Finding the share of Al replaced by Ti that gives LaAlO3 (cubic perovskite) a desired mean nearest-neighbour distance

We next determine the share of Al replaced by Ti that gives LaAlO3 (cubic perovskite) a mean nearest-neighbour distance of 2.067 Å, within 0.001 Å, through a series of SevenNet-0 calculations in SevenNet 0.13.0. Runs are available at 0, 33.3, 66.7 and 100 % and at no other settings.

At 100 %, the starting point, the result is 2.143 Å.

Because the first run was already at a limit of the range and came out too high, the remaining choices all fall on one side. 66.7 % was next in line and produced 2.078 Å.

The result moved toward the target without reaching it, so the next run goes further, to 0 %. It yields 2.064 Å.

Between 0 % and 66.7 % the result passes the target. A run at 33.3 %, within that range, gives 2.067 Å.

The result falls within the tolerance, so this setting is the one we keep.